Which of 11 crystals of space group P4/mmm that contain oxygen has a density of 6.08 g/cm³, to within 0.09 g/cm³? Candidates are calculated one after another with SevenNet-0+D3(BJ) in SevenNet 0.13.0. The following table lists the candidates together with their mean atomic mass, which is already known.

| candidate | mean atomic mass (u) |
|---|---|
| LiSn2BiO6 | 55 |
| NaTi2BiO6 | 42 |
| BaSrHf2O6 | 68 |
| HfTiPb2O6 | 74 |
| LiTi2BiO6 | 41 |
| SrTi2PbO6 | 49 |
| NaSn2BiO6 | 57 |
| ZrAl2PbO6 | 45 |
| LiHf2BiO6 | 67 |
| Ce3ZrO8 | 53 |
| LiZr2BiO6 | 49 |

For crystals of space group P4/mmm that contain oxygen, previous results show a tendency for the density to be higher where the mean atomic mass is higher. This is used to guide the search.

LiTi2BiO6 is taken as the starting candidate, and its density is found to be 5.86 g/cm³.

With the value too low, NaTi2BiO6 is chosen next for its higher mean atomic mass of 42 u. The calculation returns 6.05 g/cm³.

With this result inside the tolerance, the crystal sought has been found after two runs.